Matching a wanted minimum direct gap across crystals that contain silicon

This workflow searches 10 crystals that contain silicon for one whose minimum direct gap equals 0.641 eV to within 0.100 eV, calculating candidates one after another with PBEsol in GPAW.

Earlier calculations already provide the formation energy for every candidate, and these values are collected in the following table.

```
candidate,formation energy (eV/atom)
Si3SnO8 (Fmm2),-2.36
HgSiO3 (C2/m),-1.64
SiP2O7 (P6_3/m),-2.33
Hf2SiGeO8 (Pmmm),-2.68
CdCu2SiSe2S2 (Fmm2),-0.45
BaHg2Si2Se7 (Pc),-0.58
ZrSiO4 (P2_1),-2.95
Si3SnSe8 (P-4),-0.37
ZrSiGeN4 (I2_12_12_1),-0.88
HfSiO4 (P2_1/c),-2.99
```

The choice is guided by earlier results for crystals that contain silicon, where the minimum direct gap is mostly smaller when the formation energy is higher. The first candidate is ZrSiO4, whose minimum direct gap comes out as 2.376 eV. With the last result too high, HgSiO3 is chosen next for its higher formation energy of -1.64 eV/atom. Its calculation gives 0.671 eV. This crystal satisfies the target within the tolerance, which ends the search after two runs.